Here the aim is to find, among 13 crystals of space group Pmma, one with a shear modulus of 45.8 GPa, within 3.0 GPa. The calculations use MACE-MPA-0 in MACE and cover one candidate at a time. The following table collects known values. It lists the volume per atom of each candidate, as found in earlier calculations.

| candidate | volume per atom (Å³) |
|---|---|
| ZrPtGe2 | 17.7 |
| VWB4 | 8.3 |
| Ca2SO | 18.6 |
| LaGeNO2 | 12.0 |
| ZnCdGeO4 | 12.2 |
| InCu2Sb | 19.4 |
| In3Ru2Pb | 22.4 |
| Al4CdCo | 16.5 |
| Co3PdSiGe | 12.3 |
| ReWO6 | 14.0 |
| SrCaGe2O6 | 11.2 |
| Mn2Fe2N | 10.4 |
| HfNi2Si | 13.6 |

Earlier work on crystals of space group Pmma gives a rule. A larger volume per atom mostly means a lower shear modulus. The search follows this rule. First, Co3PdSiGe is calculated. The result is 65.9 GPa. This is too high. So the next candidate should have a larger volume per atom. It is ReWO6, with a volume per atom of 14.0 Å³. It gives 114.0 GPa. The value for ReWO6 does not follow the rule of thumb. It moved away from the target. Other factors besides the volume per atom matter. The search continues. Since the result is above the target, I chose a crystal with a larger volume per atom, namely InCu2Sb (19.4 Å³), which gave 23.2 GPa. A linear estimate from the last two results places the target near a volume per atom of 18.1 Å³. The closest remaining candidate is ZrPtGe2 (17.7 Å³). It gives 47.6 GPa. This is the crystal that was looked for. The search ends here.